**A search among crystals that contain lanthanum for a given minimum direct gap**

Among 11 crystals that contain lanthanum, one with a minimum direct gap of 1.4 eV, within 0.1 eV, is sought. Calculations with PBE+D3 in CP2K 2026.2 are run one candidate at a time.

For each candidate, earlier calculations provide the mean nearest-neighbour distance. These values are given in the table.

\begin{tabular}{lrr}
\hline
candidate & structure & mean nearest-neighbour distance (Å) \\
\hline
LaAlO3 & cubic perovskite & 2.0551 \\
NaLaS2 & I4\_1/amd & 2.8770 \\
LaCuSeO & P4/nmm & 2.4508 \\
LaAlO3 & R-3c & 2.0296 \\
LaCuO2 & R-3m & 1.9819 \\
La2LuAlO6 & C2/m & 2.0488 \\
LaAgO2 & R-3m & 2.1627 \\
LaCuTeS & P2\_1/c & 2.5314 \\
LaGaO3 & Imma & 2.0787 \\
LaLuO3 & P3m1 & 2.2880 \\
LaAs & zinc blende & 2.9399 \\
\hline
\end{tabular}

Earlier results for crystals that contain lanthanum show a trend. Those with a larger mean nearest-neighbour distance mostly have a smaller minimum direct gap. We use this to guide the choice.

The first candidate is LaCuO2. Its minimum direct gap comes out at 2.7 eV. Since the value is too high, we move to a larger mean nearest-neighbour distance. The candidate is LaLuO3 (2.2880 Å), which gives 4.4 eV. For LaLuO3, the value moved away from the target. The rule of thumb fails here, and the mean nearest-neighbour distance alone does not decide the result. The search continues. Since the value is too high, we move to a larger mean nearest-neighbour distance. The candidate is NaLaS2 (2.8770 Å), which gives 2.3 eV. The result is above the target. The next choice is LaAs, with a larger mean nearest-neighbour distance of 2.9399 Å. It gives 1.4 eV. The result is close enough to the target of 1.4 eV. This crystal is the answer, found after four runs.